Task: find the biaxial strain in the (001) plane that gives B2AsN (P-4m2) a Poisson's ratio of 0.1751, within 0.0020. The answer comes from PBEsol calculations done in Quantum ESPRESSO 7.5. The search is limited to the settings -2, -1, 0, +1 and +2 %, since runs are possible there and nowhere else.

Starting at 0 %, the calculation gives 0.1708. The value lies below the target. Since the direction is not yet known, a second run follows at -2 %. It gives 0.1882. The target is enclosed by the runs at -2 % and 0 %. The next run, at -1 %, lies between them and gives 0.1789. No available setting meets the target. The neighbouring settings -1 % and 0 % give results on either side of 0.1751, but both miss the tolerance. Closest is -1 %, at 0.1789. Linear interpolation puts the target at about -0.5 %.

The runs above are gathered in one table, in the order of calculation.

\begin{tabular}{lr}
\hline
strain (\%) & Poisson's ratio \\
\hline
0 & 0.1708 \\
-2 & 0.1882 \\
-1 & 0.1789 \\
\hline
\end{tabular}